# Tuning the density of Pt2Si (I4/mmm) by strain along [001] under uniaxial stress

Here the strain along [001] under uniaxial stress is varied until the calculated density of Pt2Si (I4/mmm) lies within 0.004 g/cm³ of 15.368 g/cm³. All runs use LDA in GPAW. Calculations are limited to a fixed set of settings, namely 0, +0.5, +1 and +1.5 %.

The search begins at +1 %, where the calculation gives 15.340 g/cm³.
The value obtained so far is too low. Because stretching a crystal usually lowers its density, the search moves to 0 %, which gives 15.396 g/cm³.
Following a straight line through the previous two runs, the target should lie near +0.50 %. The nearest setting that can be used is +0.5 %, and it yields 15.368 g/cm³.
The value is close enough to the target, and the workflow ends the search at this point.